At which pressure does the density of CoPd (R-3m) reach 11.062 g/cm³, within 0.010 g/cm³? Calculations with PBEsol in SIESTA answer this. Runs are possible only at 0, 1.5, 3, 4.5 and 6 GPa.

At 0 GPa, the first calculation gives 10.788 g/cm³.

So far the value is too low. It is known that pressure raises the density. This points to 1.5 GPa as the next setting. The result is 10.863 g/cm³.

By a straight line through the last two results, the target lies at about 5.5 GPa. The nearest setting available is 6 GPa. There the result is 11.068 g/cm³.

This meets the target of 11.062 g/cm³. The search took three runs.